Goal: the share of P replaced by S at which the lattice parameter c of MoP (WC type) reaches 3.201 Å, within 0.001 Å. Calculations with CHGNet 0.3.0 in the chgnet package answer this. At present, runs can be done only at 0, 5.56, 12.5 and 25 %.

The first run, at 25 %, gives 3.212 Å. Result of the first run: too high, at the end of the range of settings. The search therefore continues on the one remaining side, with 12.5 %, which gives 3.211 Å. Right direction, too short a step. We continue to 0 % and get 3.201 Å. This is within tolerance of the target, so the search ends.